Calculations with PBEsol in VASP 6.6.1 are used to find the strain along [1-100] under uniaxial stress at which LiTiO2 (R-3m) has a Fermi velocity of 4.31 ×10⁵ m/s. A deviation of up to 0.02 ×10⁵ m/s is accepted. Runs can only be done at -1.6, -0.8, 0, +0.8 and +1.6 %.

At −1.6 %, the first value is 4.67 ×10⁵ m/s. The result of the first run, taken at an end of the available settings, is too high. This leaves the settings on one side only. With −0.8 %, the calculation gives 4.61 ×10⁵ m/s.

That step went the right way, though not far enough. A run at 0 %, further in the same direction, gives 4.53 ×10⁵ m/s. Drawing a straight line through the last two results puts the target near +2.20 %. The next run is at +1.6 %, the nearest setting available, and gives 4.30 ×10⁵ m/s. That meets the target within the tolerance, so the search finishes with four runs.